Dependence of the effective hole mass of LiGaS2 (I-42d) on the share of S replaced by Se

This section determines the share of S replaced by Se that brings the effective hole mass of LiGaS2 (I-42d) to 0.515 mₑ, to within 0.006 mₑ, using PBEsol as implemented in VASP. Calculations are available only at the settings 25, 50, 75 and 100 %.

The initial run is made at 25 % and gives 0.552 mₑ. First run: extreme setting, value too high. Only the settings on one side remain, so 75 % comes next. Result: 0.466 mₑ. A linear estimate from the last two results places the target near 47 %. The closest setting that can be used is 50 %, and it yields 0.512 mₑ. Since this value is within the tolerance of the target value, no further runs are needed.